Adjusting pressure to reach a target density in ScAlN2 (P-4m2)

Calculations at the PBEsol level in VASP 6.6.1 are used here to find at which pressure the density of ScAlN2 (P-4m2) equals 3.46 g/cm³, within 0.01 g/cm³. Runs are possible only at the following settings: 0, 1.5, 3 and 4.5 GPa.

At 0 GPa, the first result is 3.37 g/cm³. At present the value is too low. Physics tells us that pressure raises the density, so 1.5 GPa comes next. Its result is 3.40 g/cm³. A straight line through the last two runs reaches the target at about 4.5 GPa. The nearest available setting is 4.5 GPa, which gives 3.46 g/cm³. The search is complete after three runs, since the value meets the tolerance.